This section searches 10 crystals that contain bismuth for a formation energy of −1.216 eV/atom, within 0.040 eV/atom. Each candidate is calculated in turn with PBE+D3(BJ) in Quantum ESPRESSO 7.5. The following table gives the volume per atom of each candidate. The values come from earlier calculations.

| candidate | volume per atom (Å³) |
|---|---|
| Bi2SBr2O (P-4m2) | 23.292 |
| BiSbTe3 (P2/m) | 32.425 |
| BiSe (P-3m1) | 28.980 |
| InBiSe3 (C2/m) | 26.600 |
| Sr2CaCu2Bi2O8 (I4/mmm) | 14.297 |
| BiSb3Te3Se3 (R3m) | 29.187 |
| BiSbBr2O2 (Imma) | 20.477 |
| BiI (CsCl type) | 31.515 |
| Bi2Sb2Te4SeS (Cm) | 30.097 |
| InBiSb6Te12 (Pm) | 31.488 |

For crystals that contain bismuth, earlier results link volume per atom and formation energy. A higher value of one mostly comes with a higher value of the other. The choice of candidates follows this.

The first candidate is Bi2Sb2Te4SeS. Its formation energy comes out as −0.231 eV/atom.

Too high a value calls for a smaller volume per atom. The next candidate is BiSbBr2O2, at 20.477 Å³. The result is −1.223 eV/atom.

At −1.223 eV/atom, BiSbBr2O2 is within the tolerance. The search stops here.